Density of crystals of 5 elements: search for a target value

Target: a density of 4.59 g/cm³, within 0.10 g/cm³. Candidates: 8 crystals of 5 elements. Method: r2SCAN in the unnamed code, one candidate per run.

Candidates and their known mean atomic masses:

| candidate | structure | mean atomic mass (u) |
|---|---|---|
| SiGeSnCO8 | Imm2 | 30.0 |
| CsRbK2Nb4O12 | I4/mmm | 43.0 |
| ScAlIn4As5N | P3m1 | 76.7 |
| BaSrHfNbO6 | F-43m | 59.2 |
| LiCuHgPbTe4 | I-4 | 123.6 |
| Mg4SiGeSn2N8 | P1 | 34.2 |
| RbYb2TlSe2S2 | R3m | 107.3 |
| Zr2WMoSi4Ge4 | Pmc2_1 | 72.1 |

Earlier results show that densities of crystals of 5 elements mostly rise with their mean atomic masses. The choice of candidates follows this.

The search starts with RbYb2TlSe2S2, which gives 6.49 g/cm³.

Above target. Next is BaSrHfNbO6, with a lower mean atomic mass (59.2 u). Result: 7.09 g/cm³.

BaSrHfNbO6 moved the result away from the target. The mean atomic mass is evidently an incomplete guide, and the search continues. Since the value is above the target, SiGeSnCO8 is chosen next for its lower mean atomic mass of 30.0 u. It yields 4.27 g/cm³.

The linear estimate is a mean atomic mass of about 33.3 u. Among the candidates not yet calculated, Mg4SiGeSn2N8 is closest with 34.2 u. It gives 4.54 g/cm³.

The result matches the target, which identifies this crystal as the one sought and ends the search.